The question addressed here is what share of Cu replaced by Ag gives CdCu2 (P6_3/mmc) a lattice parameter a of 5.199 Å, within 0.040 Å. It is answered by a sequence of PBE+D4 calculations in CP2K. Calculations are available only at the following settings: 0, 12.5, 50, 87.5 and 100 %.

Starting at 100 %, the value obtained is 5.581 Å. At the extreme setting used first, the value was too high. This leaves only the settings on one side to be tried. The run at 50 % gives 5.272 Å. Although the last step brought the value closer to the target, it was insufficient, and a run at 0 %, further along, follows. It yields 5.017 Å. Between 0 % and 50 % the value passes through the target, so a run at 12.5 % is made in that interval. It returns 5.087 Å. No available setting meets the tolerance. The target of 5.199 Å lies between the results for the neighbouring settings 12.5 % and 50 %, but neither is close enough. The closer of the two is 50 %, with 5.272 Å. Linear interpolation between the two results reaches the target at about 35 %.